## Finding the pressure that gives WAsBr (P-6m2) its desired lattice parameter c

At which pressure does the lattice parameter c of WAsBr (P-6m2) reach 13.25 Å, within 0.03 Å? Calculations with PBE+D3(BJ) in VASP are used to answer this question. Calculations are available only at the following settings: 0, 1.5, 3 and 6 GPa.

Starting at 0 GPa gives a value of 13.61 Å. It is well established that pressure usually shortens the lattice parameters. As the current result was too high, the setting 1.5 GPa was the sensible next choice, and it returned 13.41 Å. A straight line through the last two runs reaches the target at about 2.7 GPa. The nearest available setting is 3 GPa, which gives 13.25 Å. The result falls within the tolerance, which concludes the search.